The target for AlGa2InSb4 (Pmm2) is a band gap of 0.48 eV, within 0.02 eV. The setting to find is the pressure, and TPSS calculations in VASP are used for it. The crystal structures were relaxed beforehand with r2SCAN. Only a fixed set of settings can be run here: 0, 2, 4 and 6 GPa.

The first run, at 0 GPa, gives 0.27 eV. We started at the end of the range, and the result came out too low. That leaves settings on one side only. Next is 4 GPa, which gives 0.64 eV. A straight line through the last two runs reaches the target at about 2.3 GPa. The nearest available setting is 2 GPa, which gives 0.48 eV. That matches 0.48 eV within the tolerance, so no more runs are needed.

Below is a summary of the runs, in the sequence they were carried out.

| pressure (GPa) | band gap (eV) |
|---|---|
| 0 | 0.27 |
| 4 | 0.64 |
| 2 | 0.48 |